The question was at which share of As replaced by Sb the density of AlInAsP (Pmm2) reaches 4.396 g/cm³, to within 0.020 g/cm³. I've tried to answer it with r2SCAN calculations in the unnamed code. The calculations can only be run at 0, 33.3, 66.7 and 100 %.

A first calculation at 33.3 % came out at 4.356 g/cm³. Too low, then, though from one point there's no telling which way to go. I therefore did a second run at 100 %, which came out at 4.536 g/cm³. The results at 33.3 % and 100 % bracket the target, so I went to 66.7 %, between them, and obtained 4.440 g/cm³. None of the available settings gets within the tolerance. The target of 4.396 g/cm³ sits between the results for 33.3 % and 66.7 %, adjacent settings, and the better of them is 33.3 % with 4.356 g/cm³. A linear interpolation suggests the target would be reached at about 49 %.